## Screening crystals that contain sulfur for a specified band gap

Candidates: 11 crystals that contain sulfur. Target: a band gap of 2.94 eV, within 0.10 eV. Method PBEsol+D3, code GPAW, one candidate per run. The structures used here come from an earlier relaxation with PBEsol.

The following table gives the known mean atomic mass of every candidate.

```
candidate	mean atomic mass (u)
La2SO2 (P-3m1)	68
InS (Pnnm)	73
Zn3SnSe2S2 (Cmm2)	67
Sn4Se3S5 (Cm)	73
Na6SeS2 (I4/mmm)	31
Li6SeS2 (I4/mmm)	21
Na3BS3 (C2/c)	25
AlAgSeS (I2_12_12_1)	61
Zn2CdHgS4 (Pm)	72
MgIn2Se2S2 (C2)	68
Zn2TeS (R3m)	73
```

Earlier results for crystals that contain sulfur show that those with a higher mean atomic mass mostly have a smaller band gap. This guides the choice. First calculated: Zn2CdHgS4, at 0.79 eV. To bring the value up, Na6SeS2 is taken next, with a lower mean atomic mass of 31 u. It gives 2.22 eV. Too low. The next choice is Li6SeS2, whose mean atomic mass is lower at 21 u. It yields 2.98 eV. The target value 2.94 eV is met by this crystal, and the search stops.